The question is this. At which biaxial strain in the (001) plane does the volume per atom of HfNiSi (half-Heusler) reach 16.370 Å³, within 0.060 Å³? We answer it with calculations using PBEsol in GPAW 26.7.0. Not every setting can be computed. The runs are limited to -3, -1.5, 0, +1.5 and +3 %.

Our first run is at -3 %. It yields 15.134 Å³.

Here the result is too low. Since stretching a crystal usually gives it more volume, we can tell where to look rather than guess. The next run uses -1.5 %, and it yields 15.416 Å³.

From the last two points, a straight line predicts the target at roughly +3.6 %. At +3 %, the nearest available setting, we get 16.346 Å³.

This is within the tolerance of the target, so the search ends after three runs.